The aim is a minimum direct gap of 2.233 eV for KNbO3 (cubic perovskite), within 0.002 eV, by changing the biaxial strain in the (001) plane. Each setting was calculated with PBE, using GPAW. For the crystal structures, a relaxation with another method, PBEsol, was done first. One thing to be aware of is that the setting cannot be varied freely. Runs are possible at -2, -1, 0, +1 and +2 % and at no other values.

A first run at 0 % gives 2.215 eV. That lies below the target, and from one run there is no way to know the right direction. So I checked +1 %, and it gives 2.173 eV. That step went the wrong way, so the next run is at -1 %, on the other side. It gives 2.229 eV.

Moving in the same direction was correct but did not go far enough. At -2 %, further along, the value is 2.234 eV. Since this is within the tolerance, the search is finished, with four runs in total. An interpolation between the runs puts exactly 2.233 eV at about -1.80 %.